We want to find the thickness of a film with (001) faces at which the surface energy of NbSi2 (I4/mmm) comes to 1.966 J/m², to within 0.010 J/m², using LDA calculations in ABINIT. The calculations can be done at 4.1, 8.2, 12.2 and 16.3 Å and at no other settings.

The search begins at 12.2 Å, with a result of 1.988 J/m². This is too high. A single run says nothing about which way the value moves, so we tried 8.2 Å as well and got 2.009 J/m². The last step went the wrong way, so the next run is at 16.3 Å, on the other side. It gives 1.963 J/m². That meets the target of 1.966 J/m² within the tolerance, which ends the search after three runs.